**The maximum zone-centre phonon frequency without LO shift of AlInAs2 (P3m1) as a function of biaxial strain in the (11-20) plane: search for the target value**

Sought is the biaxial strain in the (11-20) plane at which AlInAs2 (P3m1) has a maximum zone-centre phonon frequency without LO shift of 355.19 cm⁻¹, within 0.90 cm⁻¹. Calculations with PBEsol in VASP 6.6.1 are used. The settings available for runs are limited to -3, -2, -1 and 0 %.

The first run, at 0 %, gives 342.13 cm⁻¹.

With the end of the range already tried and found too low, the remaining settings all lay on one side. Of these, −1 % was chosen next. It gave 348.38 cm⁻¹.

A straight line through the last two runs reaches the target at about −2.1 %. The nearest available setting is −2 %, which gives 354.70 cm⁻¹.

The target of 355.19 cm⁻¹ is thus met within the tolerance, and the search is concluded after three runs.

A complete list of the runs, in chronological order, is given below.

```
strain (%),"max. phonon at Γ, no LO shift (cm⁻¹)"
0,342.13
-1,348.38
-2,354.70
```